### Screening crystals of space group I4mm for a target mean nearest-neighbour distance

Among 11 crystals of space group I4mm, one with a mean nearest-neighbour distance of 2.8306 Å to within 0.0300 Å is sought. Candidates are calculated one after another, using PET-MAD-S 1.6 in UPET.

For each candidate, the mean atomic mass is known in advance. The values are as follows.

```
candidate   mean atomic mass (u)
BaPtSi3                    83.33
MoSiGe                     65.55
Sc4Al2GaN7                 28.68
Ti7C3N4                    30.51
LaAl3Pt                    82.99
ZrMoSe5                    83.15
TaSiGe                     93.89
ZrMoO5                     38.17
MgPb4Se4S                 120.10
KNa3Ga6                    52.64
ZrMoS5                     49.64
```

For crystals of space group I4mm, earlier results indicate that the mean nearest-neighbour distance is mostly larger where the mean atomic mass is higher. This trend is used to select the next candidate.

The first calculation, for ZrMoS5, gives 2.2891 Å.

As the result lies below the target, TaSiGe is chosen next for its higher mean atomic mass of 93.89 u. It yields 2.7061 Å.

Since the value falls short of the target, the search moves to a higher mean atomic mass and takes MgPb4Se4S (120.10 u). Its result is 2.8218 Å.

This meets the target: MgPb4Se4S gives 2.8218 Å, after three runs.